Among 11 crystals that contain silver, a crystal is sought whose maximum zone-centre phonon frequency without LO shift is 267.2 cm⁻¹, within 20.0 cm⁻¹. Each candidate is calculated in turn with PBE, using VASP. Each candidate's mean atomic mass is known beforehand and given in the table.

| candidate | structure | mean atomic mass (u) |
|---|---|---|
| LaAg | CsCl type | 123.39 |
| CuAgO | half-Heusler | 62.47 |
| AlAg | P2_13 | 67.43 |
| InNiCuAg | F-43m | 86.23 |
| Ag2CO3 | C2/c | 45.96 |
| Li2AgF3 | P6_3/mcm | 29.79 |
| Zn2AgAu | Heusler | 108.90 |
| BeAgP | P4/nmm | 49.29 |
| Li4InAg3S4 | P-43m | 49.54 |
| ScAgO2 | P6_3/mmc | 46.21 |
| AgHgO | half-Heusler | 108.15 |

The choice is guided by earlier results for crystals that contain silver: in these, a higher mean atomic mass mostly accompanies a lower maximum zone-centre phonon frequency without LO shift.

The first candidate is LaAg, whose maximum zone-centre phonon frequency without LO shift comes out as 93.7 cm⁻¹.

The result falls short of the target, so the search turns to a lower mean atomic mass. With AgHgO, whose mean atomic mass is 108.15 u, the value is 122.1 cm⁻¹.

A straight line through the last two results puts the target at a mean atomic mass of about 30.29 u. Of the candidates left, Li2AgF3 comes nearest (29.79 u), and it gives 488.7 cm⁻¹.

A linear estimate places the target at a mean atomic mass of about 77.14 u. Among the remaining candidates, InNiCuAg is nearest with 86.23 u, and its result is 175.4 cm⁻¹.

By a linear estimate from the last two results, the target corresponds to a mean atomic mass of about 69.69 u. The nearest remaining candidate is AlAg, at 67.43 u. It gives 262.2 cm⁻¹.

With the target at 267.2 cm⁻¹, this result is close enough, and the search concludes with this crystal.